### Screening crystals that contain gallium for a given minimum direct gap

Question: which of 11 crystals that contain gallium has a minimum direct gap of 1.4 eV, within 0.1 eV? The minimum direct gap is calculated with PBE+rVV10L in VASP 6.6.1, one candidate at a time. The calculations use structures relaxed beforehand with PBEsol. The mean atomic mass of each candidate is already known:

| candidate | structure | mean atomic mass (u) |
|---|---|---|
| AlGa2SbAs2 | Imm2 | 73.0 |
| Sr3NbGaO7 | I4mm | 44.8 |
| Ga2InP3 | C222 | 57.9 |
| Zn2GaCuS4 | I-42m | 49.0 |
| Ga2InN3 | C222 | 49.4 |
| Ti2GaTlS6 | Pmm2 | 56.2 |
| AlGaInAs3 | Imm2 | 72.7 |
| ScGa2InO6 | P-3m1 | 39.5 |
| Sc4GaN5 | R-3m | 32.0 |
| GaCuSe2 | I-42d | 72.8 |
| AlGa2As3 | Imm2 | 65.2 |

For crystals that contain gallium, earlier results indicate that the minimum direct gap is mostly smaller where the mean atomic mass is higher. The search uses this to decide which candidate to try.

Run 1 is GaCuSe2. Its minimum direct gap comes out as 0.2 eV.

Too low. Next is a crystal with a lower mean atomic mass, Sr3NbGaO7 at 44.8 u. Result: 1.0 eV.

The result is below the target. Sc4GaN5 has a lower mean atomic mass (32.0 u) and is tried next. It gives 1.3 eV.

This is the crystal searched for. The search ends.